Suppose we need TaC (rock salt) with a density of 14.76 g/cm³, within 0.02 g/cm³. Which pressure achieves this? Calculations with PET-OMAD-S in UPET will tell. Calculations are available only at the following settings: 0, 2.5, 5 and 7.5 GPa.

The first run, at 0 GPa, gives 14.64 g/cm³. Physics tells us that pressure raises the density. With the current value too low, the search moves to 5 GPa, which gives 14.88 g/cm³. Drawing a straight line through the last two points gives an estimate of about 2.5 GPa. We run the nearest setting, 2.5 GPa, and get 14.76 g/cm³. This is within the tolerance, so the search ends.

Gathered in one place, the runs of this exercise are listed below in the sequence in which they were made.

```
pressure (GPa)  density (g/cm³)
0                         14.64
5                         14.88
2.5                       14.76
```